Search for a mean nearest-neighbour distance target among crystals that contain molybdenum

Problem: which of 8 crystals that contain molybdenum has a mean nearest-neighbour distance of 2.19 Å within 0.03 Å? The mean nearest-neighbour distance is calculated one candidate at a time with PBE in VASP 6.6.1. For every candidate the mean atomic mass is available in advance:

```
candidate	structure	mean atomic mass (u)
PtMoSi	half-Heusler	106.4
MoSiC2	P3m1	37.0
Ta3Mo	Fm-3m	159.7
MoSn2	P6_222	111.1
Hf2TiMoO8	P2/m	52.4
TaAl4Co2Mo	Pmm2	62.8
Ta2VMoSi8	P4/mmm	61.1
TaMo3	Cmmm	117.2
```

For crystals that contain molybdenum, earlier results indicate that the mean nearest-neighbour distance is mostly larger where the mean atomic mass is higher. The search uses this as a guide.

Run 1: MoSiC2, 1.94 Å.

Since the value lies below the target, Ta2VMoSi8 is chosen for its higher mean atomic mass of 61.1 u. It yields 2.61 Å.

A linear estimate gives about 46.0 u for the mean atomic mass required. Among the candidates not yet calculated, Hf2TiMoO8 is closest at 52.4 u. Its result is 2.03 Å.

Outcome after three runs: no match. Expected range of mean atomic mass, from the results and the search rule: 52.4 u to 61.1 u. Untried candidates in this range: none. Closest result: Hf2TiMoO8, at 2.03 Å.